Search across 11 crystals with the rutile structure. Target band gap: 1.8 eV ± 0.2 eV. Each candidate is run with HSE06 in the unnamed plane-wave code. All structures were relaxed with PBE before these calculations.

Known mean atomic mass for each candidate:

```
candidate  mean atomic mass (u)
FeF2                      31.28
TaO2                      70.98
PdF2                      48.14
SnO2                      50.24
NiF2                      32.23
SnI2                     124.17
PbI2                     153.67
TiO2                      26.62
MnF2                      30.98
HfO2                      70.16
GeO2                      34.88
```

Among crystals with the rutile structure, earlier results link a higher mean atomic mass to a smaller band gap in most cases. The search uses this to pick the next candidate.

1. The first crystal calculated is NiF2, with a band gap of 5.9 eV.
2. The result is above target, so SnI2, with a higher mean atomic mass of 124.17 u, is next. It gives 1.8 eV.

This crystal is the one the search was looking for.